Which biaxial strain in the (001) plane gives MgZn2O3 (Imm2) a mean nearest-neighbour distance of 2.003 Å within 0.001 Å? Calculations with SevenNet-l3i5 in SevenNet answer this. Only 0, +1, +2 and +3 % can be used as settings for the runs.

Starting from 0 % gives 1.994 Å. Because stretching a crystal usually moves its atoms apart, a value that is too low points to +1 % as the next setting. That run gives 1.997 Å. A straight line through the last two runs reaches the target at about +3.0 %. The nearest available setting is +3 %, which gives 2.004 Å. This is within the tolerance, so the search ends after three runs.